**Search over biaxial strain in the (001) plane for the wanted minimum direct gap of HfTiO4 (I-4m2)**

We want the biaxial strain in the (001) plane at which the minimum direct gap of HfTiO4 (I-4m2) comes to 2.616 eV, give or take 0.008 eV, and we are finding it with revPBE in GPAW. The available settings are -2.4, -1.6, -0.8 and 0 %, and nothing in between can be run.

The first run, at -0.8 %, gives 2.504 eV.

That is too low, and one run doesn't tell us which way to go, so we tried -1.6 % next. It gives 2.558 eV.

From the last two points, a straight line hits the target at roughly -2.46 %. The closest setting on offer is -2.4 %, with a result of 2.621 eV.

This meets the target of 2.616 eV within the tolerance, and the search is finished.